**Locating a wanted density among crystals that contain tellurium**

This entry searches 14 crystals that contain tellurium for a density of 5.52 g/cm³ within 0.10 g/cm³, calculating one candidate at a time by MACE-MPA-0+D3(BJ) in MACE. For every candidate I already have the mean atomic mass, as the following table shows.

\begin{tabular}{lr}
\hline
candidate & mean atomic mass (u) \\
\hline
Ga4Te2SeS (P3m1) & 80.6 \\
Bi2Sb2Te5Se (R3m) & 137.8 \\
Bi4Te4SeS (C2/m) & 145.7 \\
GaInTeSe (P-6m2) & 97.8 \\
GeBiTe3 (P-31m) & 132.9 \\
ZnHgSnTe3 (Cm) & 127.9 \\
P8TeSe11 (P1) & 62.2 \\
Ag2TeO3 (Pma2) & 65.2 \\
Ga3InTeS3 (P3m1) & 68.5 \\
Mg6Te5Se (Cm) & 71.9 \\
Mg2Cd6TeSe4S3 (Cm) & 78.9 \\
InAgTeS (C2) & 95.6 \\
Bi2TeS2 (I4\_1md) & 121.9 \\
HgCdTe2 (P3m1) & 142.1 \\
\hline
\end{tabular}

Among crystals that contain tellurium, a higher mean atomic mass has mostly gone with a higher density in earlier results. I let this guide which candidate to try.

I start with Ga3InTeS3 and obtain 4.50 g/cm³. That is too low, so I turn to a crystal with a higher mean atomic mass: InAgTeS, whose mean atomic mass is 95.6 u. It gives 5.56 g/cm³. This is the crystal I was looking for.